**Search among crystals that contain rhodium for a given density of states near the Fermi level**

The search is for a crystal among 12 crystals that contain rhodium whose density of states near the Fermi level is 0.466 states/eV per atom within 0.030 states/eV per atom. Calculations with optB86b-vdW in VASP are done for one candidate at a time. Values of mean nearest-neighbour distance known from earlier calculations are listed below for each candidate:

```
candidate             mean nearest-neighbour distance (Å)
RhRu3 (Cu3Au type)                                   2.68
RhGe (Pnma)                                          2.48
LiAl2Rh (Heusler)                                    2.60
Al2CuRh3 (P4/mmm)                                    2.55
RhRu (R-3m)                                          2.68
BaRh2As2 (I4/mmm)                                    2.65
Al5RhW2 (P4/mmm)                                     2.70
AlRh7 (Fm-3m)                                        2.69
TiRh7 (Fm-3m)                                        2.69
Rh2As (antifluorite)                                 2.47
Al2RhOs (Heusler)                                    2.60
AlRh (P3m1)                                          2.49
```

The choice was guided by a trend seen in earlier results for crystals that contain rhodium: a larger mean nearest-neighbour distance mostly comes with a higher density of states near the Fermi level.

The first candidate is Rh2As, for which a density of states near the Fermi level of 0.363 states/eV per atom is obtained. The value is too low. A candidate with a larger mean nearest-neighbour distance, AlRh at 2.49 Å, was calculated next and yields 0.711 states/eV per atom. A straight line through the last two results puts the target at a mean nearest-neighbour distance of about 2.48 Å. Of the remaining candidates, RhGe comes nearest (2.48 Å), and it gives 0.485 states/eV per atom. This crystal meets the tolerance and is the one that was looked for.